**Selection among crystals of four elements by longitudinal speed of sound**

The aim is to identify, among 14 crystals of four elements, a crystal whose longitudinal speed of sound is 4.782 km/s within 0.200 km/s. Candidates are calculated sequentially with PET-OMat-S, using UPET. Earlier calculations give the following values of mean nearest-neighbour distance for the candidates.

| candidate | mean nearest-neighbour distance (Å) |
|---|---|
| CoNiMo2Si8 (P2/m) | 2.335 |
| NbCr2WN2 (P4mm) | 2.073 |
| Mn2Fe2CoNi (P4mm) | 2.459 |
| PtGeTeS (R3m) | 2.660 |
| Al3Co4SiGe4 (I-42m) | 2.409 |
| Cr4GaInC2 (P-6m2) | 2.174 |
| LiMnSnO4 (Pmc2_1) | 1.974 |
| ZrMoSiC (R3m) | 2.304 |
| AlGa2PN2 (P3m1) | 2.005 |
| VBi2AsO8 (I-4) | 1.863 |
| ZrWSn2Se8 (C2/m) | 2.630 |
| ZnPb2Te2Se (I4/mmm) | 2.719 |
| MnZn3Cd2O6 (P3m1) | 2.042 |
| Zr10CuAuSn6 (P-31m) | 2.879 |

Earlier results for crystals of four elements show that those with a larger mean nearest-neighbour distance mostly have a lower longitudinal speed of sound. This guides the choice of candidates.

The first candidate is NbCr2WN2, with a calculated longitudinal speed of sound of 6.868 km/s.

With the value too high, the next choice is Mn2Fe2CoNi, whose mean nearest-neighbour distance of 2.459 Å is larger. The calculation gives 4.764 km/s.

This lies within the tolerance, which identifies this crystal as the one sought.